**Which of the crystals that contain arsenic has the desired bulk modulus**

Which of 10 crystals that contain arsenic has a bulk modulus of 62.4 GPa, within 5.0 GPa? To answer this, MACE-MPA-0 calculations are run in MACE on one candidate after another.

The volume per atom of each candidate, known from earlier calculations, is listed in the table below.

| candidate | volume per atom (Å³) |
|---|---|
| Ga2In3SbAs4 (Imm2) | 28.576 |
| AlGa2Sb2As (Cm) | 27.738 |
| NaAs (P4/mmm) | 20.698 |
| Al2FeCoAs2 (R-3m) | 15.059 |
| TaMoAs4 (P2/m) | 17.660 |
| Ga4B2SbAsP4 (C222) | 18.793 |
| Ta2As3P (C2/m) | 17.725 |
| Al5As2P3 (R3m) | 21.710 |
| Ni6AsP2 (P-6) | 11.553 |
| B5As2P3 (R3m) | 12.561 |

Among crystals that contain arsenic, earlier results show that those with a larger volume per atom mostly have a lower bulk modulus. This trend guided the choice of candidates.

The first candidate is TaMoAs4, and its bulk modulus comes out as 149.7 GPa. The value exceeds the target, and the search therefore moves to a larger volume per atom. For Ga2In3SbAs4, with a volume per atom of 28.576 Å³, the result is 51.3 GPa. By a linear estimate from the last two runs, the target lies at a volume per atom of about 27.345 Å³. The calculation for the nearest remaining candidate, AlGa2Sb2As with 27.738 Å³, gives 53.4 GPa. With the result too low, Al5As2P3 is chosen next for its smaller volume per atom of 21.710 Å³. It gives 90.6 GPa. Within the four runs that were made, no crystal reached the target. The remaining window for the volume per atom, bounded by 21.710 Å³ below and 27.738 Å³ above, follows from the results and from the rule that directed the search, and none of the untried candidates lies inside it. The nearest value obtained was that of AlGa2Sb2As, 53.4 GPa.